### Reaching a target mean nearest-neighbour distance in Li13Sn5 (P-3m1) by adjusting the pressure

At what pressure does the mean nearest-neighbour distance of Li13Sn5 (P-3m1) come to 2.68 Å, within 0.01 Å? Calculations with SevenNet-0 in SevenNet 0.13.0 answer this. The available settings are limited to 0, 3, 6 and 9 GPa.

The first run, at 0 GPa, gives 2.80 Å.

Our current value is too high, and pressure usually brings the atoms closer together. The search therefore moves to 6 GPa, which gives 2.68 Å. This lies within the tolerance around the target of 2.68 Å, and the search stops after two runs.